Target: a volume per atom of 16.77 Å³ for Co3Ag3Sn2 (Pmm2), within 0.03 Å³. Variable: biaxial strain in the (100) plane. Method: PBE in VASP 6.6.1. Runs are possible only at the following settings: -2, -1, 0, +1 and +2 %.

Starting point: 0 %, with a result of 16.45 Å³. So far the result is too low. It is known that stretching a crystal usually gives it more volume. The next setting is therefore +2 %, and it yields 16.78 Å³.

That lies within the tolerance, so no further run is needed. Total: two runs. Interpolated between the calculated points, exactly 16.77 Å³ lies at about +1.94 %.